Target for BN (wurtzite): a width of the top valence band of 5.44 eV, within 0.01 eV. I vary the pressure and calculate each setting with PBE in the unnamed plane-wave code. The settings available to me are -2, 0, 0.9, 4.5 and 15 GPa, and no others.

Starting point: 0 GPa, giving 5.37 eV.

That is too low, and one run does not tell me which way to move, so I try 4.5 GPa next. It gives 5.43 eV. That is inside the tolerance, and I need no further runs.